We search 10 crystals of space group Pmm2 for one with an effective hole mass of 0.88 mₑ, within 0.04 mₑ. Each candidate is calculated separately with PBEsol in the unnamed plane-wave code. The table lists the band gap of each candidate from earlier calculations.

```
candidate       band gap (eV)
HfSi3Ge2Sn2O16          2.099
ZrSiGe2O6               1.633
Mg2ZnCdO4               1.275
AlGa3As3P               0.952
LaNbPb2S3O3             1.573
CsRbPb2IBr2Cl3          1.561
Al3BAsP3                0.648
Zr4SeO7                 1.159
Al3In3Sb5As             0.360
CaZrTiPbO6              2.288
```

Earlier results show a trend for crystals of space group Pmm2. A larger band gap usually comes with a larger effective hole mass. We choose candidates with this in mind.

We calculate Al3In3Sb5As first and get 0.08 mₑ.

Below target. Mg2ZnCdO4 has a larger band gap, 1.275 eV, and gives 1.27 mₑ.

A line through the last two points suggests a band gap of roughly 0.975 eV. Among those left, AlGa3As3P is closest at 0.952 eV and gives 0.15 mₑ.

The linear estimate is a band gap of about 1.163 eV. The closest remaining candidate is Zr4SeO7, at 1.159 eV, which gives 0.87 mₑ.

That matches 0.88 mₑ. The search ends after four runs.